Selecting a crystal by minimum direct gap from crystals that contain selenium

To find which of 12 crystals that contain selenium has a minimum direct gap of 0.425 eV within 0.080 eV, I calculated the candidates one by one using VASP at the RPBE+D3 level. Earlier calculations provide the following values of the mean nearest-neighbour distance for the candidates.

```
candidate             mean nearest-neighbour distance (Å)
MgZn2CdSe4 (Pm)                                    2.5029
BiSbTeSe2 (R3m)                                    2.9251
Li2Se (antifluorite)                               2.5625
CdSe (wurtzite)                                    2.6669
BiSbTe2Se (R3m)                                    3.0009
Cd3HgSe4 (P-43m)                                   2.6716
ZnSe (zinc blende)                                 2.4609
Ga2TeSe (R3m)                                      2.5252
In2SeS (Pmn2_1)                                    2.6045
Al2TeSe (R3m)                                      2.5621
Mg2Zn4Te3Se3 (P3m1)                                2.5497
KLiH2Se2 (P-4m2)                                   2.0319
```

The choice was guided by earlier results for crystals that contain selenium, in which a larger mean nearest-neighbour distance mostly came with a smaller minimum direct gap.

I began with BiSbTeSe2, which gave 0.535 eV. To bring the value down, I chose BiSbTe2Se, whose mean nearest-neighbour distance is larger at 3.0009 Å. Its result was 0.478 eV. That places the crystal within the tolerance, and the search among the candidates ended there.